### Tuning the volume per atom of LaScAl2O6 (Imm2) through the biaxial strain in the (001) plane

The question was which biaxial strain in the (001) plane brings the volume per atom of LaScAl2O6 (Imm2) to 10.199 Å³, give or take 0.020 Å³. I answered it with PBEsol runs in VASP 6.6.1. The calculations can only be done at -1.6, -0.8, 0, +0.8 and +1.6 %, so those are the values to pick from.

The first run, at +0.8 %, gave 10.323 Å³. So far the value is too high. Since stretching a crystal usually gives it more volume, the next setting should be 0 %. It gives 10.210 Å³. This lies within the tolerance of the target. The search took two runs.